The question is which strain along [1-100] under uniaxial stress gives ZnSiN2 (R-3m) a density of 5.959 g/cm³, within a tolerance of 0.010 g/cm³. Each step is a calculation with PBEsol, carried out in Quantum ESPRESSO 7.5. Because runs can only be performed at -3, -1.5, 0, +1.5 and +3 %, the question comes down to choosing among these settings.

At 0 %, the opening run comes out at 5.912 g/cm³. So far the result is too low. Physics offers a guide here: stretching a crystal usually lowers its density. Following that hint, the next run uses -3 % and yields 6.014 g/cm³. On a linear estimate, the target lies at about -1.4 %. The nearest setting that can be used is -1.5 %, and it gives 5.965 g/cm³. That is within the tolerance, so the search ends there, after three runs.

Gathered in one place, the runs look like this, listed from first to last.

| strain (%) | density (g/cm³) |
|---|---|
| 0 | 5.912 |
| -3 | 6.014 |
| -1.5 | 5.965 |